The question was at which pressure the density of Li2TaSbO6 (R3) reaches 6.530 g/cm³, within 0.030 g/cm³. I answered it with vdW-DF-cx calculations in SIESTA. For the setting itself, the options are limited to 0, 3, 6, 9 and 12 GPa.

The first run, at 9 GPa, gave 6.803 g/cm³. With the current value too high, and given that pressure raises the density, the sensible next step was 3 GPa. It produced 6.541 g/cm³. This lands close enough to the target of 6.530 g/cm³, and the search ended after two runs.